Finding the pressure that gives NaBiO2 (P4mm) the wanted density

This entry tracks the search for the pressure that brings the density of NaBiO2 (P4mm) to 7.616 g/cm³, within 0.070 g/cm³, using PBE calculations in VASP 6.6.1. We only have calculations at 0, 2.5, 5 and 7.5 GPa, so those are the settings to choose from.

At 0 GPa, the first result is 6.552 g/cm³.

So far the result is too low. We know that pressure raises the density, so the search moves to 2.5 GPa. That run gives 7.192 g/cm³.

Drawing a straight line through the last two results puts the target near 4.2 GPa. The nearest setting we can use is 5 GPa, with a result of 7.583 g/cm³.

That is within the tolerance, so the search stops here.